The question is which of 10 crystals that contain antimony has a maximum zone-centre phonon frequency without LO shift of 148.4 cm⁻¹, within 8.0 cm⁻¹. The maximum zone-centre phonon frequency without LO shift is calculated with PET-OMAD-S in UPET 0.3.1, one candidate at a time.

The table gives the known mean atomic mass of each candidate.

| candidate | structure | mean atomic mass (u) |
|---|---|---|
| CsSb2 | cubic Laves | 125.5 |
| CdSiSbP | R3m | 73.3 |
| Al3Sb2P | I-4m2 | 59.2 |
| Ga3SbP2 | I-4m2 | 65.5 |
| In6SbAs5 | Cm | 98.8 |
| AlGa3InSb5 | R3m | 96.0 |
| In5Sb3As2 | R3m | 108.9 |
| SrMg2Sb2 | P-3m1 | 76.0 |
| Ga4InSb2As3 | Cm | 86.2 |
| Al3GaSb2As2 | R3m | 68.0 |

Earlier results for crystals that contain antimony point to a rule that holds for most of them: a higher mean atomic mass goes with a lower maximum zone-centre phonon frequency without LO shift. The candidates were picked on that basis. The first candidate is In6SbAs5, with a maximum zone-centre phonon frequency without LO shift of 220.9 cm⁻¹. Above the target. In5Sb3As2 has a higher mean atomic mass, 108.9 u, and gives 206.7 cm⁻¹. Since the value is too high, the next choice is CsSb2, whose mean atomic mass is higher at 125.5 u. The result is 96.3 cm⁻¹. The search is done and did not find the crystal. Judging from the rule and the three runs made, it should have a mean atomic mass between 108.9 u and 125.5 u, and none of the candidates not yet tried lies between those values. Of what was computed, CsSb2 came closest at 96.3 cm⁻¹.